Among 13 crystals of space group C2, the search looks for one with a Debye temperature of 395 K (within 20 K). Each candidate is calculated separately with MACE-MPA-0 in MACE 0.3.16.

The following table collects the volume per atom of the candidates, as found in earlier calculations.

```
candidate     volume per atom (Å³)
ScAlSi2O7                   10.758
WSi3O8                      17.432
LuScSi2O7                   12.262
ZrWBi2O8                    13.965
GaB6As                      10.785
MgZn3Cd2O6                  13.759
Li2Al2SeS3                  20.980
TaNb3Ga4O16                 11.084
GaTlTeSe                    32.093
Si3SeO8                     15.085
HfWO5                       12.639
MgCu2GeSe2S2                21.505
Cd2Ge2Sb3P                  29.756
```

Among crystals of space group C2, earlier results suggest that the Debye temperature mostly falls as the volume per atom rises. The search uses this to choose the next candidate.

The search starts with MgZn3Cd2O6, whose Debye temperature turns out to be 334 K.

The last result is too low, so a crystal with a smaller volume per atom is next: TaNb3Ga4O16, whose volume per atom is 11.084 Å³. It gives 493 K.

A linear estimate from the last two results places the target near a volume per atom of 12.733 Å³. The closest remaining candidate is HfWO5, at 12.639 Å³. It gives 398 K.

This crystal meets the target of 395 K, which ends the search.